# Finding the strain along [110] under uniaxial stress that gives AlNi3C (Pm-3m) a desired density

The question here is at which strain along [110] under uniaxial stress the density of AlNi3C (Pm-3m) reaches 6.822 g/cm³, within 0.006 g/cm³. Calculations with PET-OMAD-S in UPET are used to answer it. Calculations are available only at the following settings: 0, +1.5, +3 and +4.5 %.

The first run, at 0 %, gives 6.890 g/cm³. The value so far is too high. Since stretching a crystal usually lowers its density, the next setting to try is +3 %, which gives 6.834 g/cm³. We are closer but not there yet, so the next run goes further, to +4.5 %. It yields 6.806 g/cm³. No available setting reaches the target of 6.822 g/cm³ within the tolerance. The neighbouring settings +3 % and +4.5 % give results on either side of the target, but both fall outside it. The closest is +3 %, with 6.834 g/cm³. A straight line between the two results would reach the target at about +3.6 %.

The table below lists every run described above, in the order in which it was carried out.

\begin{tabular}{lr}
\hline
strain (\%) & density (g/cm³) \\
\hline
0 & 6.890 \\
3 & 6.834 \\
4.5 & 6.806 \\
\hline
\end{tabular}